## The mean nearest-neighbour distance of Si3GeSn2 (Imm2) as a function of biaxial strain in the (001) plane, with a search for a target value

For Si3GeSn2 (Imm2), I want the biaxial strain in the (001) plane that puts the mean nearest-neighbour distance at 2.522 Å, within 0.002 Å. The runs use PBE in VASP. I could only run the calculations at -2, -1, 0, +1 and +2 %.

The run at 0 % comes first and gives 2.501 Å.

The last result was too low. Since stretching a crystal usually moves its atoms apart, the target lies toward +2 %, and that run gave 2.522 Å. This result is within the tolerance, which ends the search after two runs.